The question addressed here is the biaxial strain in the (0001) plane needed for the volume per atom of KCrS2 (R-3m) to reach 20.1 Å³ within 0.1 Å³. It is answered by r2SCAN calculations run in VASP. Calculations are available only at -3.6, -2.4, -1.2 and 0 %.

A first calculation at 0 % yields 20.4 Å³.

It is known that stretching a crystal usually gives it more volume. Given a result that is too high, the search continued with −1.2 %, which gave 20.1 Å³. This meets the target 20.1 Å³ within the tolerance, and no further run is needed.